Among 13 crystals of four elements, the aim is to find a crystal with an effective electron mass of 0.18 mₑ, within 0.02 mₑ. Each candidate is calculated in turn, using PBE+D3 in CP2K 2026.2. The geometries entering the workflow had already been relaxed using PBEsol, not the method of the property calculations. Each candidate's band gap has been calculated before, and the table below summarizes these results.

```
candidate      structure  band gap (eV)
Mg2AlTlCl8          Cmmm            3.2
Mg2SiGeN4             Pc            3.5
CsK3Pb2O6             Pm            1.5
MgZn2Cd2O5            Cm            0.5
CsKPb2Br6         P4/mmm            1.4
Al3GaIn2N6            Cm            1.7
AlGaB2N4              Cm            4.0
BaLiGaP2           I-4m2            0.4
Mg2ZnCdO4             Cm            0.8
KLaSn2O6          P4/mmm            1.3
Zn2Cd2TeSe3           Cm            0.4
Cs6CuAuO2          P-6m2            1.5
Mg3Zn5Cd2Te10         Pm            1.3
```

For crystals of four elements, a larger band gap has mostly been found together with a larger effective electron mass in earlier results. The search uses this to decide which candidate to calculate next.

1. The search starts with AlGaB2N4, and the calculation gives 0.70 mₑ.
2. This is too high, so the next candidate should have a smaller band gap. The choice is KLaSn2O6, whose band gap is 1.3 eV, and it gives 0.19 mₑ.

Since the result lies within the tolerance around the target of 0.18 mₑ, this crystal is the one sought, and the search is complete.